## The volume per atom across crystals that contain hafnium and the search for a target value

Among 15 crystals that contain hafnium, which one reaches a volume per atom of 18.184 Å³, within 0.500 Å³? We calculate the volume per atom with PET-OMAD-S in UPET, candidate by candidate. Each candidate's mean atomic mass is known in advance, as follows:

```
candidate	structure	mean atomic mass (u)
HfGaAu	P-6m2	148.39
Hf5NbC6	C2/m	88.12
HfTiB2	R-3m	61.99
Hf2SnPbO6	P4/mmm	77.89
ZrHf4C5	C2/m	86.52
HfNb5N6	Cmmm	60.59
Zr3Hf	P-6m2	113.04
HfInAu2	Heusler	171.81
HfTaVC3	Imm2	74.40
Ba2Hf2P3Cl3	P-6m2	83.09
ZrHf3Ni4Sn4	P-43m	111.36
YHfN2	R-3m	73.85
Li2HfTa	Pmm2	93.33
Hf4AlN3	P6_3/mmc	97.87
SrHf2W2S6	P4/mmm	91.33
```

We know something from earlier results. In crystals that contain hafnium, the volume per atom is mostly larger when the mean atomic mass is higher. The search uses this.

The first candidate is HfTaVC3. Its volume per atom comes out as 10.668 Å³. Below the target, so we move to a higher mean atomic mass. Zr3Hf (113.04 u) yields 22.270 Å³. The linear estimate from the last two results is a mean atomic mass of about 99.43 u. Among the remaining candidates, Hf4AlN3 is nearest, with 97.87 u. The result is 13.410 Å³. Drawing a straight line through the last two results gives about 106.04 u for the mean atomic mass. Of those left, ZrHf3Ni4Sn4 (111.36 u) is nearest: 18.448 Å³. So ZrHf3Ni4Sn4 is the answer: it gives 18.448 Å³. The search used four runs.